**Screening elemental crystals by Drude plasma energy**

Which of 9 elemental crystals has a Drude plasma energy of 7.71 eV, within 0.20 eV? We calculate the Drude plasma energy candidate by candidate with PBEsol in VASP 6.6.1.

Earlier calculations give the volume per atom for every candidate, as the following table shows.

```
candidate  structure  volume per atom (Å³)
Ba               bcc                58.141
Sr               bcc                51.226
K                fcc                71.011
Lu              R-3m                27.329
Ru              R-3m                13.350
Hf               hcp                21.527
Os               hcp                13.909
Ca               hcp                40.776
Zn              Cmcm                14.278
```

Among elemental crystals, a larger volume per atom has mostly gone together with a lower Drude plasma energy in earlier results, and the search makes use of this. For Ca, the first candidate, we obtain a Drude plasma energy of 3.19 eV. The result lies below the target. We move to a smaller volume per atom and choose Ru (13.350 Å³), which yields 7.61 eV. That is within the tolerance, so the search has found its crystal.